This search looks for the biaxial strain in the (010) plane that gives NiGe (Pnma) a density of 8.207 g/cm³. The tolerance is 0.007 g/cm³. Each run uses HSE06 in the unnamed plane-wave code. Settings are fixed in advance. They are -0.8, 0, +0.8 and +1.6 %, and runs are possible at these only.

The opening run uses +0.8 %. It yields 8.229 g/cm³.

So far the result is too high. Since stretching a crystal usually lowers its density, the search moves to +1.6 %. That run gives 8.207 g/cm³.

The target is met. The search ends here, after two runs.